Dependence of the mean nearest-neighbour distance of LiHgP (half-Heusler) on the biaxial strain in the (111) plane

Which biaxial strain in the (111) plane brings the mean nearest-neighbour distance of LiHgP (half-Heusler) to 2.6217 Å, within 0.0008 Å, was established by successive PET-MAD-S 1.6+D3(BJ) calculations with UPET. Calculations are available only at 0, +1, +2 and +3 %, so the search is confined to these settings.

At 0 %, the initial run yields 2.6240 Å.

With the first run placed at one end of the range of settings and its result too high, the remaining candidates all lay on one side, and the following run, at +1 %, gave 2.6202 Å.

Between 0 % and +1 %, two adjacent settings among those available, the result passes through the target of 2.6217 Å without either one falling within the tolerance. Of these, +1 % is closer, at 2.6202 Å, and linear interpolation suggests the target would be met at about +0.6 %.